At what share of Ti replaced by V does the mean nearest-neighbour distance of TiO2 (I4_1/amd) come to 1.917 Å, within 0.001 Å? To find out, we ran r2SCAN calculations in VASP 6.6.1 at several settings. The calculations can only be carried out at 0, 25, 50, 75 and 100 %, so the answer has to come from among these settings.

The search begins at 75 %, where the value is 1.914 Å.
The value is too low, and one run cannot show which direction helps, so we add a run at 50 %, giving 1.917 Å.
This lies within the tolerance of the target, so the search ends here, after two runs.